**The pressure at which MoS2 (2H-MoS2 type) reaches the shortest interatomic distance I was after**

My question here is simple: what pressure brings the shortest interatomic distance of MoS2 (2H-MoS2 type) to 2.385 Å, give or take 0.003 Å? To find out, I ran PBE+D3(BJ) calculations in the unnamed code. Only the following settings could be computed: -2, -1, 0, 1.8, 4.2, 9, 18, 30, 45 and 60 GPa.

I began with 0 GPa, which gives 2.400 Å.

So far the value was too high. It is well established that pressure usually brings the atoms closer together, so the next setting to try was 18 GPa, and it gave 2.352 Å.

The linear estimate from the last two runs is about 5.6 GPa. The nearest setting I can use is 4.2 GPa, which gives 2.386 Å.

Since this is within the tolerance, there was no need for another run.

The following table collects each of the runs mentioned so far, from first to last.

```
pressure (GPa),shortest distance (Å)
0,2.400
18,2.352
4.2,2.386
```